# Target density among crystals that contain lithium

I look among 11 crystals that contain lithium for one with a density of 5.96 g/cm³ within 0.20 g/cm³, calculating each candidate in turn with LDA in GPAW.

The mean atomic mass of each candidate is already known and is listed below.

```
candidate  structure  mean atomic mass (u)
LiC             Immm                     9
LiGaS2         I-42d                    35
Li2Al           Cmcm                    14
LiGaTe2        I-42d                    83
Li2Pt         P6/mmm                    70
LiGaSe2        I-42d                    59
LiTlSe2        I-42d                    92
LiCd           Fd-3m                    60
BaLiSb      P6_3/mmc                    89
LiF         wurtzite                    13
SrLiAs         P-6m2                    56
```

For crystals that contain lithium, a higher mean atomic mass has mostly gone with a higher density in earlier results, and this guided my choice.

I start with LiGaSe2, whose density comes out at 4.36 g/cm³. The result is too low. I move to a higher mean atomic mass and try LiGaTe2 (83 u), which gives 4.89 g/cm³. The last result falls short, so I turn to LiTlSe2, whose mean atomic mass of 92 u is higher. This gives 5.97 g/cm³. With this result, the search is complete. This is the crystal I was after.